Calculations with SevenNet-0 in SevenNet, done for one candidate at a time, are used to find which of 9 crystals of space group C2 that contain germanium has a formation energy of −0.4983 eV/atom, within 0.0700 eV/atom.

The following table lists the known mean atomic mass of every candidate.

```
candidate	mean atomic mass (u)
LiAlSiGeO6	23.06
Ge2Se3S	69.04
Si2GeSnO8	31.29
TiNbSi2Ge2	57.03
K2GeSnO4	41.69
TaVSi2Ge2	72.22
SiGe3O8	31.16
TiHg4GeSe8	111.04
TiTaSi2Ge2	71.71
```

Among crystals of space group C2 that contain germanium, a higher mean atomic mass has mostly gone with a higher formation energy in earlier results, and the search uses this as a guide. For SiGe3O8, the first candidate, the result is −1.9506 eV/atom. This is too low, so a crystal with a higher mean atomic mass comes next: TaVSi2Ge2, whose mean atomic mass is 72.22 u. It gives −0.3195 eV/atom. Next is Ge2Se3S, with a mean atomic mass of 69.04 u, closest among the remaining candidates to the estimate of 67.72 u from a straight line through the last two results. It gives −0.2872 eV/atom. The result for Ge2Se3S moved away from the target, against the rule of thumb, so the mean atomic mass is not all that counts. The search continues. The next candidate, TiNbSi2Ge2, has a lower mean atomic mass (57.03 u), as the last result was too high. It gives −0.4878 eV/atom. With this crystal found, the search is complete after four runs.